The task: find, among 12 gold-doped crystals, one with a substitution energy of 4.70 eV, to within 0.20 eV. Each candidate is calculated separately with MACE-MPA-0 in MACE 0.3.16. Earlier calculations give the distance to the site's neighbours of each candidate:

```
candidate   crystal structure                      defect  mean distance to neighbours (Å)
TaCo2             cubic Laves  Au-doped, cell of 24 atoms                           2.4994
CdAs2                  I4_122  Au-doped, cell of 24 atoms                           2.6539
MgHgS2                  P-4m2  Au-doped, cell of 32 atoms                           2.5283
SrAl2GaSi               P-3m1  Au-doped, cell of 40 atoms                           2.5738
MgHfSi2O7                  C2  Au-doped, cell of 44 atoms                           2.4985
AlPt3                  P4/mbm  Au-doped, cell of 32 atoms                           2.8720
Th3Tl5                   Cmcm  Au-doped, cell of 32 atoms                           3.2590
SrZn2P2                 P-3m1  Au-doped, cell of 30 atoms                           2.6291
Ta3Ru                  P4/mmm  Au-doped, cell of 32 atoms                           2.8318
Ta                        bcc  Au-doped, cell of 32 atoms                           2.8922
Al4CoNi3               P4/mmm  Au-doped, cell of 64 atoms                           2.5956
Zn2Al3InO8                 Cm  Au-doped, cell of 28 atoms                           2.2481
```

In gold-doped crystals, distance to the site's neighbours and substitution energy mostly move in opposite directions: a larger distance to the site's neighbours goes with a lower substitution energy. Earlier results show this, and we use it here.

The search begins with Au-doped Al4CoNi3, which gives 1.08 eV. Since the result is too low, we choose a crystal with a smaller distance to the site's neighbours. This is Au-doped Zn2Al3InO8, at 2.2481 Å. Its result is 4.59 eV. So the search ends with this crystal, close enough to 4.70 eV.